## Maximum gap near the Fermi level across titanium-doped crystals that contain nitrogen: locating a target value

Among 11 titanium-doped crystals that contain nitrogen, we seek one whose maximum gap near the Fermi level is 0.437 eV within 0.030 eV, calculating candidates one by one with PBEsol in VASP. The table below lists the change in volume per atom of every candidate, taken from earlier calculations.

```json
[
  {"candidate": "Y2ScInN4", "crystal structure": "R3m", "defect": "Ti-doped, cell of 32 atoms", "change in volume (%)": -1.8},
  {"candidate": "Sc2AlN3", "crystal structure": "Immm", "defect": "Ti-doped, cell of 30 atoms", "change in volume (%)": -1.6},
  {"candidate": "Sc2AlInN4", "crystal structure": "P2/m", "defect": "Ti-doped, cell of 32 atoms", "change in volume (%)": 0.4},
  {"candidate": "Sc3InN4", "crystal structure": "I4/mmm", "defect": "Ti-doped, cell of 32 atoms", "change in volume (%)": -1.2},
  {"candidate": "YScAl2N4", "crystal structure": "P2/m", "defect": "Ti-doped, cell of 32 atoms", "change in volume (%)": -1.3},
  {"candidate": "YN", "crystal structure": "rock salt", "defect": "Ti-doped, cell of 32 atoms", "change in volume (%)": -2.3},
  {"candidate": "YScInN3", "crystal structure": "P3m1", "defect": "Ti-doped, cell of 24 atoms", "change in volume (%)": -1.5},
  {"candidate": "Sc2InN3", "crystal structure": "Immm", "defect": "Ti-doped, cell of 30 atoms", "change in volume (%)": -1.1},
  {"candidate": "AlIn3N4", "crystal structure": "P3m1", "defect": "Ti-doped, cell of 32 atoms", "change in volume (%)": -0.9},
  {"candidate": "Sc3GaIn2N6", "crystal structure": "P3m1", "defect": "Ti-doped, cell of 36 atoms", "change in volume (%)": -0.8},
  {"candidate": "Sc3AlInN5", "crystal structure": "Cm", "defect": "Ti-doped, cell of 30 atoms", "change in volume (%)": -1.2}
]
```

Earlier results for titanium-doped crystals that contain nitrogen show that those with a larger change in volume per atom mostly have a larger maximum gap near the Fermi level, and this guides the choice of candidates.

For Ti-doped Sc2AlInN4, the first candidate, the result is 0.915 eV.

A value that is too high calls for a smaller change in volume per atom, so Ti-doped Sc3GaIn2N6, whose change in volume per atom is −0.8 %, is calculated next, giving 0.665 eV.

A straight line through the last two results puts the target at a change in volume per atom of about −1.9 %. Of the remaining candidates, Ti-doped Y2ScInN4 comes nearest with −1.8 % and gives 0.410 eV.

The search therefore ends here, with this crystal as the one sought.